Tuning the mean nearest-neighbour distance of WMoO6 (Pmm2) by biaxial strain in the (001) plane

Target: mean nearest-neighbour distance of 1.850 Å for WMoO6 (Pmm2), within 0.002 Å. Setting to vary: biaxial strain in the (001) plane. Calculations with PBE in VASP 6.6.1. Settings are limited to -2.4, -1.2, 0, +1.2 and +2.4 %. Other values cannot be run.

Initial setting 0 %. Got 1.824 Å.

+1.2 % is next, because stretching a crystal usually moves its atoms apart and the value so far is too low. It gives 1.837 Å.

A line through the last two points hits the target near +2.4 %. Closest option is +2.4 %. Got 1.850 Å.

This is within the tolerance of the target. The search ends.